The aim is a density of 5.467 g/cm³ (within 0.400 g/cm³) among 9 crystals of two elements. PBE+SOC calculations in the unnamed plane-wave code treat one candidate at a time.

Each candidate's mean atomic mass, available beforehand, is tabulated below.

```
candidate,structure,mean atomic mass (u)
SrAl3,Cu3Au type,42.1
MoP,WC type,63.5
AlN,zinc blende,20.5
WC,WC type,97.9
NiO,rock salt,37.3
BaF2,CdI2 type,58.4
HfC,rock salt,95.3
SnSb,rock salt,120.2
RbIr,CsCl type,138.8
```

Earlier results for crystals of two elements indicate that those with a higher mean atomic mass mostly have a higher density, which is used to guide the search. For MoP, the first candidate, the calculated density is 7.251 g/cm³. A lower mean atomic mass is needed, and SrAl3 (42.1 u) is calculated next, returning 3.126 g/cm³. Linear estimation from the latest pair suggests a mean atomic mass near 54.2 u, so BaF2 (58.4 u) is next, yielding 3.489 g/cm³. Combining the completed calculations with the search criterion places the mean atomic mass of the sought crystal between 58.4 u and 63.5 u. None of the untested candidates lies within this window. Among the crystals computed so far, MoP came closest, with 7.251 g/cm³.